### Strain along [001] under uniaxial stress required for a given Fermi velocity of MgCdTe2 (P4/mmm)

Target: a Fermi velocity of 4.330 ×10⁵ m/s for MgCdTe2 (P4/mmm), within 0.010 ×10⁵ m/s. Variable: strain along [001] under uniaxial stress. Method: revPBE in FLEUR. The structures used here come from a prior relaxation with LDA. For this search, runs are limited to -1.5, -1, -0.5 and 0 %.

Run 1 is made at 0 %. Result: 4.270 ×10⁵ m/s. Because the starting setting lies at the edge of the range and its result is too low, the remaining settings all lie on one side. Of these, -1 % is run next and yields 4.404 ×10⁵ m/s. Fitting a straight line to the last two results puts the target near -0.45 %. The run is made at -0.5 %, the nearest available setting, and gives 4.328 ×10⁵ m/s. The value is within the tolerance. The search ends.